Sought here is a crystal among 10 crystals of two elements with an elastic constant C11 of 174.63 GPa, within 6.00 GPa. Values come from PBE+D3(BJ) in VASP, one candidate at a time.

The volume per atom of each candidate is known from earlier calculations, as listed below.

| candidate | volume per atom (Å³) |
|---|---|
| MgCl2 (R-3m) | 22.05 |
| SnO2 (P4_2/mnm) | 12.41 |
| BiSe (P-3m1) | 29.11 |
| HfO2 (CdI2 type) | 13.93 |
| MgS (zinc blende) | 22.22 |
| HfS2 (CdI2 type) | 21.51 |
| CdSe (rock salt) | 22.67 |
| HfSe2 (CdI2 type) | 24.21 |
| As3P (R-3m) | 19.86 |
| CsH (CsCl type) | 27.20 |

The choice is guided by earlier results for crystals of two elements: where the volume per atom is larger, the elastic constant C11 is mostly lower. Starting with HfS2 gives 146.51 GPa. That is too low, so a crystal with a smaller volume per atom is next: As3P, whose volume per atom is 19.86 Å³. It gives 150.41 GPa. Too low. Turning to a smaller volume per atom, the next candidate is HfO2 (13.93 Å³), which gives 369.54 GPa. After three runs, the search ends with no crystal found. The rule behind the search, together with the results obtained, places the wanted volume per atom between 13.93 Å³ and 19.86 Å³. None of the remaining untried candidates lies there. Closest: As3P, with 150.41 GPa.